We searched 12 films that contain oxygen for an ionisation energy of 5.71 eV within 0.20 eV, running HSE06@PBE in GPAW on one candidate at a time. The structures had been relaxed beforehand with PBE.

Values of band gap for all candidates were already available from earlier calculations:

```
candidate        crystal structure                    film  band gap (eV)
BaMgC2O6(11-20)               R-3m                  10.2 Å           5.83
BaSrO2(11-20)                 R-3m                   9.6 Å           2.79
MgZnO2(001)               I4_1/amd                   6.5 Å           2.87
HfGeO4(100)                  I-4m2                   3.9 Å           4.75
HfO2(001)                   P2_1/c                   7.9 Å           6.12
MgZrO3(11-20)                  R3c                   8.0 Å           5.27
Sr2SO(11-20)                  R-3m                   4.0 Å           3.22
Bi2SeO2(101)                I4/mmm                   3.7 Å           2.42
Zn3S2O(10-10)                    –  10 Å, O at the surface           2.75
SnPbO2(11-20)                  R3m                   5.7 Å           1.72
Sr4As2O(100)                I4/mmm                   9.7 Å           1.05
Cd2As2O7(110)                 C2/m                   5.6 Å           3.63
```

In earlier results for films that contain oxygen, the ionisation energy was mostly higher when the band gap was larger. The candidates were chosen with this in mind.

The search began with HfO2(001), at 8.44 eV.

Too high: the next choice was Cd2As2O7(110), whose band gap was smaller at 3.63 eV. The result was 8.82 eV.

The result for Cd2As2O7(110) moved away from the target, against the rule of thumb, so the band gap was not all that counted. The search went on. To bring the value down, we picked Sr4As2O(100), with a smaller band gap of 1.05 eV, and obtained 3.04 eV.

From a straight line through the two latest results, the target lay near a band gap of 2.24 eV. We took Bi2SeO2(101), at 2.42 eV, and obtained 5.70 eV.

This was the crystal the search had been looking for, found after four runs.